**Thickness of a film with (010) faces required for a given mean nearest-neighbour distance of Nb2Cr2CN (P2_1/m)**

The aim is to find the thickness of a film with (010) faces at which the mean nearest-neighbour distance of Nb2Cr2CN (P2_1/m) reaches 2.0147 Å, within 0.0010 Å. This is determined by calculations with PET-OMat-S in UPET. Of all conceivable settings, runs are possible only at 4.6, 6.1, 7.6 and 9.1 Å.

At 9.1 Å, the first calculation yielded 2.0229 Å. A value that was too high was obtained with the first run, which used an extreme setting. Settings on one side only are left to be tried. 7.6 Å was run next and yielded 2.0212 Å. This moved towards the target without reaching it. Continuing in the same direction, 6.1 Å gave 2.0143 Å. This is within the tolerance of the target, and the search was ended after three runs.

The runs are summarised below in chronological order.

```
thickness (Å)  mean nearest-neighbour distance (Å)
9.1                                         2.0229
7.6                                         2.0212
6.1                                         2.0143
```